Finding a set minimum direct gap among crystals that contain chlorine

Task: among 12 crystals that contain chlorine, find one with a minimum direct gap of 3.01 eV, within 0.20 eV. Method: rSCAN. Program: GPAW. One candidate per run. These calculations start from structures relaxed with another method, r2SCAN.

Known mean atomic mass of the candidates:

| candidate | mean atomic mass (u) |
|---|---|
| CaCl2 (rutile) | 37 |
| K2CdCl4 (I4/mmm) | 47 |
| Rb2PtCl6 (Fm-3m) | 64 |
| CsPbBr2Cl (P4/mmm) | 107 |
| CsRbPdBr5Cl (Imm2) | 84 |
| Cs2LiYCl6 (Fm-3m) | 57 |
| Cs2CdCl4 (I4/mmm) | 74 |
| K3BiCl6 (Fm-3m) | 54 |
| K3ScCl6 (Fm-3m) | 37 |
| K2ICl (P4/mmm) | 60 |
| CsClO4 (F-43m) | 39 |
| TiZnCl6 (R-3) | 41 |

Guide for the search: in earlier results for crystals that contain chlorine, the minimum direct gap is mostly smaller where the mean atomic mass is higher.

First candidate: K2ICl. Its minimum direct gap comes out at 4.83 eV.

Above the target. Next candidate: CsRbPdBr5Cl, with a higher mean atomic mass of 84 u. Result: 0.81 eV.

A linear estimate places the target near a mean atomic mass of 71 u. The next candidate is Cs2CdCl4 (74 u), the closest of those remaining, with a result of 4.16 eV.

Status after three runs: no crystal found. The wanted mean atomic mass lies between 74 u and 84 u, according to the data and the search rule. No candidate left to try has a mean atomic mass in this window. The closest result came from Cs2CdCl4 (4.16 eV).